Of 10 crystals of three elements, one is sought whose band gap is 4.75 eV, within 0.10 eV. Runs use RPBE in VASP 6.6.1, one candidate after another. Crystal structures were relaxed with PBEsol before these calculations.

Below are the candidates and their already known mean atomic mass.

```json
[
  {"candidate": "Sc5AlN6 (C2/m)", "mean atomic mass (u)": 28.0},
  {"candidate": "BaWSb2 (I4/mmm)", "mean atomic mass (u)": 141.2},
  {"candidate": "Ta2NbW3 (Cmm2)", "mean atomic mass (u)": 167.7},
  {"candidate": "RbCaI3 (Pnma)", "mean atomic mass (u)": 101.2},
  {"candidate": "Ga3Au2Pt (C2)", "mean atomic mass (u)": 133.0},
  {"candidate": "Sn2Sb2O7 (Fd-3m)", "mean atomic mass (u)": 53.9},
  {"candidate": "TaNbO4 (Cmmm)", "mean atomic mass (u)": 56.3},
  {"candidate": "Rb3MnF6 (I4/mmm)", "mean atomic mass (u)": 42.5},
  {"candidate": "Al4SiO8 (C2/m)", "mean atomic mass (u)": 20.3},
  {"candidate": "Ta2WC3 (Immm)", "mean atomic mass (u)": 97.0}
]
```

Earlier results for crystals of three elements show that those with a higher mean atomic mass mostly have a smaller band gap. This guides the choice here, though the rule is drawn from crystals of three elements only.

1. First candidate: TaNbO4. It gives 0.00 eV.
2. Too low. The next candidate should have a lower mean atomic mass, so Al4SiO8 (20.3 u) is tried. It gives 4.68 eV.

This is the crystal in question, and the search ends.